We seek the biaxial strain in its plane at which ZrSeS (single layer) has a minimum direct gap of 1.559 eV, to within 0.005 eV. The answer comes from r2SCAN calculations run in GPAW. The accessible settings are limited to -1.5, 0, +1.5 and +3 %.

The search begins at 0 %, which yields 1.603 eV. The value so far exceeds the target. To find the direction, a second run is made at +3 %, which gives 1.670 eV. A straight line through the last two runs reaches the target at about -2.0 %. The nearest available setting is -1.5 %, which gives 1.560 eV. This meets the target of 1.559 eV within the tolerance. Three runs were needed in total.